Using VASP 6.6.1 with PBEsol, we search for the biaxial strain in the (100) plane that brings the mean nearest-neighbour distance of Sc2AlN3 (C2/c) to 2.131 Å within 0.001 Å. Calculations are available only at 0, +0.5, +1 and +1.5 %.

We begin at 0 % and obtain 2.125 Å. The value is too low. Since stretching a crystal usually moves its atoms apart, the next setting is +1 %, which gives 2.136 Å. A linear estimate from the last two runs points to about +0.55 %. We run the nearest setting, +0.5 %, and obtain 2.131 Å. With this result within tolerance, the search for 2.131 Å ends.